Calculations with PET-OMAD-S+D3(BJ) in UPET are used to determine the biaxial strain in the (010) plane at which Li5AgCl6 (C2/m) attains a volume per atom of 16.418 Å³, to within 0.040 Å³. Only the settings -2, -1, 0, +1 and +2 % are open to calculation, which means that the value in question has to be located within this fixed set.

The first run, at -1 %, gives 16.032 Å³.

It is known that stretching a crystal usually gives it more volume. With the current value too low, this fixes the side on which the search must continue, and the run with +1 % returned 16.430 Å³.

That is close enough to 16.418 Å³, so no further run is needed.